# Screening sheets that contain germanium for minimum direct gap

Given 14 sheets that contain germanium, we look for one whose minimum direct gap equals 1.13 eV within 0.08 eV, calculating candidates one by one with PBE+D3(BJ) in VASP.

Values of mean nearest-neighbour distance for the candidates, known from earlier calculations, are given in the table.

```
candidate,form,mean nearest-neighbour distance (Å)
GaGeTe,single layer,2.521
GeSnSe2S2,3 layers,2.526
Si3GeC2O4,single layer,1.731
LaLuGeI2,single layer,3.027
CdGeCl6,2 layers,2.369
Ge2CO2,5 layers,1.846
GeSnSe4,3 layers,2.612
GeSn2Se4S2,2 layers,2.584
GeSeS,single layer,2.479
GeSn3Se4S4,2 layers,2.564
GeS2,3 layers,2.247
GeSnSb4Te8,single layer,2.970
CdGeBr6,3 layers,2.551
GeSnS4,single layer,2.461
```

The choice is guided by a trend seen in earlier results for sheets that contain germanium: a larger mean nearest-neighbour distance mostly comes with a smaller minimum direct gap.

A first calculation, for GeS2, yields a minimum direct gap of 1.49 eV. This result is too high. A crystal with a larger mean nearest-neighbour distance is tried next. That is GeSnS4, with a mean nearest-neighbour distance of 2.461 Å. It gives 1.16 eV. Since this agrees with the target 1.13 eV, the crystal sought has been found.